**Finding the strain along [111] under uniaxial stress that gives Fe (bcc) the wanted density**

For Fe (bcc), which strain along [111] under uniaxial stress gives a density of 8.56 g/cm³ within 0.01 g/cm³? Calculations with PBEsol in GPAW answer this. Results can be obtained only for -2.4, -1.6, -0.8 and 0 %.

At −1.6 %, the first calculation gives 8.53 g/cm³.

The last result was too low. The next step follows because stretching a crystal usually lowers its density. It is −2.4 %, which gives 8.56 g/cm³. This is within the tolerance. The search ends after two runs.